# Biaxial strain in the (100) plane required for a target mean nearest-neighbour distance in YSc3B2N6 (Cm)

Calculations with PET-OMAD-S in UPET were used to find the biaxial strain in the (100) plane at which the mean nearest-neighbour distance of YSc3B2N6 (Cm) came to 1.673 Å, to within 0.001 Å. Runs were available for -3, -2, -1 and 0 %, and only for these.

At 0 %, the starting point, the result was 1.684 Å. The value so far was too high. Because stretching a crystal usually moves its atoms apart, the next run used −2 %, which gave 1.677 Å.

The straight line through the last two points crossed the target at about −3.1 %. At −3 %, the nearest setting, the result was 1.673 Å. With this the target of 1.673 Å was met within the tolerance, and the search stopped.